# Searching among crystals of space group I-42d for a chosen band gap

Which of 11 crystals of space group I-42d reaches a band gap of 3.827 eV, within 0.100 eV? We compute candidates one by one using r2SCAN in the unnamed code.

The table below gives the mean atomic mass, known in advance, for each candidate.

```
candidate,mean atomic mass (u)
TlCuTe2,130.78
TiSi3O8,21.68
LiYS2,39.99
NaGaTe2,86.98
AgGaS2,60.43
GeSe2,76.86
CaLa2Te4,118.33
Zr2HfN4,59.57
MgCdTe2,97.98
BeGeN2,27.41
GaAgSe2,83.88
```

For crystals of space group I-42d, earlier results link a higher mean atomic mass to a smaller band gap in most cases. That guides which candidate comes next. Starting candidate CaLa2Te4. Result: 1.598 eV. Since the value is too low, we try Zr2HfN4, which has a lower mean atomic mass (59.57 u). Result: 1.883 eV. The result lies below the target. Next is TiSi3O8, whose mean atomic mass is lower (21.68 u), and it yields 4.681 eV. We fit a straight line to the last two results and find a mean atomic mass of about 33.24 u. Among the rest, BeGeN2 (27.41 u) is nearest. It gives 3.793 eV. That settles it. This crystal is the one sought, found after four runs.